### Among crystals that contain silicon, a crystal with the wanted minimum direct gap

We want to find which of 13 crystals that contain silicon has a minimum direct gap of 2.4 eV, within 0.2 eV. We calculate the minimum direct gap for one candidate at a time with PBEsol in GPAW.

Earlier calculations give the formation energy of each candidate, as listed below.

| candidate | structure | formation energy (eV/atom) |
|---|---|---|
| SiPb6O8 | F-43m | −1.46 |
| Si7Ge8Sn | P-4m2 | 0.05 |
| TiSiGeN4 | Pm | −0.82 |
| Ru4Si3Ge | R3 | −0.58 |
| Ti2SiN4 | Cc | −1.18 |
| Fe2Si3 | P-4c2 | −0.53 |
| Ba3Si2 | P4_32_12 | −0.41 |
| Si3N4 | I-43d | −1.09 |
| Si2CO6 | C2 | −2.15 |
| Ag2SiSnCO7 | P2_1/m | −1.43 |
| ZnAg2SiTe4 | I-4 | −0.13 |
| Si3Sn3N8 | Pm | −0.37 |
| Si3GeO8 | P3m1 | −2.42 |

For crystals that contain silicon, earlier results link a higher formation energy to a smaller minimum direct gap in most cases, and this guides the choice.

The search opens with Si2CO6, which gives 6.3 eV. This is above the target, so we pick a crystal with a higher formation energy next: Ru4Si3Ge, with a formation energy of −0.58 eV/atom. It gives 0.3 eV. Drawing a straight line through the last two points, we find the target at a formation energy of roughly −1.13 eV/atom. We choose Si3N4, whose formation energy of −1.09 eV/atom lies closest, and obtain 4.1 eV. The last two results suggest, by a straight line, a formation energy of about −0.86 eV/atom for the target. Among the candidates left, TiSiGeN4 (−0.82 eV/atom) is nearest, and its result is 2.3 eV. The search stops here, after four runs, because this crystal meets the target closely enough.